Mean nearest-neighbour distance across crystals of three elements: searching for a target value

We have 14 crystals of three elements and want the one whose mean nearest-neighbour distance is 2.60 Å, give or take 0.04 Å. Each candidate is calculated separately with r2SCAN in GPAW 26.7.0. The table below gives the known mean atomic mass of each candidate.

\begin{tabular}{lr}
\hline
candidate & mean atomic mass (u) \\
\hline
CsHg4As3 (P4/mmm) & 145.00 \\
SnSiO4 (Cmmm) & 35.13 \\
In2TeSe (P4/mmm) & 109.05 \\
Ba2ZnN2 (I4/mmm) & 73.61 \\
Ge2TeSe (P4/mmm) & 87.96 \\
Pt4Bi5P3 (R3) & 159.85 \\
TiMoN2 (Imm2) & 42.96 \\
LiTaTe2 (P6\_3/mmc) & 110.77 \\
Hg2SeS (R3m) & 128.05 \\
Ta2NbN3 (P-6) & 82.80 \\
MgZn2O3 (I4/mmm) & 33.84 \\
Nb2InC (P6\_3/mmc) & 78.16 \\
LiNbSe3 (C2/c) & 67.35 \\
Al3BN4 (P-43m) & 18.47 \\
\hline
\end{tabular}

What helps in picking candidates is that, for crystals of three elements, earlier results mostly pair a higher mean atomic mass with a larger mean nearest-neighbour distance. The first candidate is TiMoN2, and its mean nearest-neighbour distance comes out at 2.15 Å. The result is below the target, so I moved to a crystal with a higher mean atomic mass, namely Ge2TeSe (87.96 u). That gives 2.90 Å. Fitting a straight line to the last two results gives a mean atomic mass of about 69.96 u. The remaining candidate closest to that is LiNbSe3 (67.35 u), and it comes out at 2.58 Å. So this crystal is the one, found after three runs.